This example asks at which strain along [001] under uniaxial stress the volume per atom of Ti2N2O (Cmc2_1) equals 16.633 Å³, to within 0.010 Å³. We answer it by calculations in Quantum ESPRESSO with PBE. Calculations are available only at the following settings: -3, -2, -1 and 0 %.

Our starting point is 0 %, which gives 16.668 Å³. The value so far is too high. Since stretching a crystal usually gives it more volume, the next setting should lie on the side this indicates, so we try -2 %. It gives 16.548 Å³. From a straight line through the two most recent results, the target lies at about -0.6 %. So the next run is at -1 %, the nearest available setting. It gives 16.608 Å³. The search ends without a matching setting. Between -1 % and 0 %, which lie next to each other, the result passes through 16.633 Å³, but neither of them comes within the tolerance. Of the two, -1 % is closer, with 16.608 Å³. Interpolating linearly, the target would be reached at about -0.6 %.